At which share of Sn replaced by Si does the lattice parameter a of Li2SnF6 (P321) reach 8.5701 Å, within 0.0300 Å? r2SCAN calculations in the unnamed plane-wave code answer this. Runs are possible at 0, 33.3, 66.7 and 100 %, and at no other setting.

A first run at 0 % returns 8.7110 Å. We start at the end of the available settings, and the value comes out too high. The remaining settings all lie on one side, so we take 33.3 % next and find 8.5535 Å.

That is close enough to the target 8.5701 Å, and the search ends. It takes two runs in total. Interpolation between the runs puts exactly 8.5701 Å at about 29.8 %.